Which of 12 crystals that contain germanium has a net spin moment per atom of 1.2 μB, within 0.1 μB? To find out, the net spin moment per atom is calculated with LDA in GPAW for one candidate at a time. The crystal structures used here had been relaxed beforehand with rev-vdW-DF2.

As a starting point, earlier calculations supply the density of states near the Fermi level of each candidate, summarised below.

| candidate | structure | DOS within 0.2 eV of the Fermi level (states/eV per atom) |
|---|---|---|
| Mo2GePbTe6 | R3 | 0.58 |
| Ni2Ge2O5 | P-3m1 | 0.73 |
| MnGa2GeTe5 | P3m1 | 0.50 |
| Mn2Ge2TeSe3 | Pm | 0.35 |
| MnGeSeS | Pm | 0.31 |
| VGe2SbTe5 | P3m1 | 0.46 |
| ReGeSe2S2 | P3m1 | 0.69 |
| MnIn2GeTe5 | P3m1 | 0.46 |
| CuGeSn2O4 | Cm | 0.49 |
| Mn2Ge2O5 | P-3m1 | 0.46 |
| VGe2Bi | R3m | 0.80 |
| V2Ge2O5 | P-3m1 | 0.45 |

We know from earlier results that, within crystals that contain germanium, a higher density of states near the Fermi level usually comes with a smaller net spin moment per atom, and we let this guide the choice.

We begin with VGe2SbTe5, whose net spin moment per atom comes out at 0.2 μB. This is too low, so the next candidate should have a lower density of states near the Fermi level. We take MnGeSeS, with a density of states near the Fermi level of 0.31 states/eV per atom, and obtain 1.2 μB. This is close enough to the target of 1.2 μB, so this is the crystal we set out to find.